Calculations with LDA in SIESTA are used to find the biaxial strain in the (001) plane for which ZrTiTe2Se2 (P2/m) attains a density of 6.352 g/cm³, to within 0.020 g/cm³. The settings considered here are restricted to -2.4, -1.6, -0.8 and 0 %.

The first run, at 0 %, yields 6.173 g/cm³. It is known that stretching a crystal usually lowers its density. With the current value too low, the calculation was therefore repeated at -1.6 %, which yielded 6.325 g/cm³. Since the target was approached but not reached, the setting is moved further, to -2.4 %, resulting in 6.400 g/cm³. The search therefore ends without a suitable setting. Although 6.352 g/cm³ is bracketed by the results for -2.4 % and -1.6 %, neither is close enough. -1.6 % comes nearest, giving 6.325 g/cm³. By linear interpolation, the target would be reached at about -1.89 %.